Matching a required band gap among crystals that contain zirconium

Which of 10 crystals that contain zirconium has a band gap of 3.4 eV, within 0.1 eV? The band gap is calculated with rev-vdW-DF2 in CP2K for one candidate at a time. The crystal structures had been relaxed beforehand with PBEsol.

The search can draw on the mean atomic mass of each candidate, already known and given in the table below.

```
candidate   structure  mean atomic mass (u)
ZrTa2C3         P-3m1                    82
Zr3HfO8          Pmm2                    48
Ba3ZrSn2O9     P4/mmm                    59
ZrNbMo2N4        P2/m                    54
Zr4HfO10         R-3m                    47
ZrCuSi2        P4/nmm                    53
Ba2ZrTiO6        P4mm                    51
Zr4TaC5        I4/mmm                    61
Zr2HfTiO8       I-42m                    45
ZrHf3C4          Cmmm                    84
```

Previous results for crystals that contain zirconium show mean atomic mass and band gap mostly moving in opposite directions, those with a higher mean atomic mass having a smaller band gap. This guides the selection.

The first candidate is ZrTa2C3, whose band gap comes out as 0.0 eV. The value falls short of the target, so the search moves to a lower mean atomic mass, taking ZrNbMo2N4 (54 u). Its result is 0.0 eV. To raise the value, a crystal with a lower mean atomic mass is needed. Zr2HfTiO8, with 45 u, gives 3.4 eV. With this result the search is complete after three runs, and this crystal is the one sought.